Calculations in UPET with PET-OMAD-S are used here. They should find the share of Zr replaced by V at which ZrB2 (P6/mmm) reaches a lattice parameter c of 3.5116 Å, within 0.0300 Å. We may pick from 0, 33.3, 66.7 and 100 %. No other setting can be run.

First try: 100 %. This gives 2.9852 Å.
The first run used the setting at one end of the range. Its result was too low. Only settings on one side remain, so 33.3 % comes next. It gives 3.3747 Å.
Next comes a linear estimate. The last two runs point to about 10 %. At 0 %, the closest setting, the result is 3.5052 Å.
The search ends at 0 %. Its value of 3.5052 Å lies within the tolerance. Total: three runs.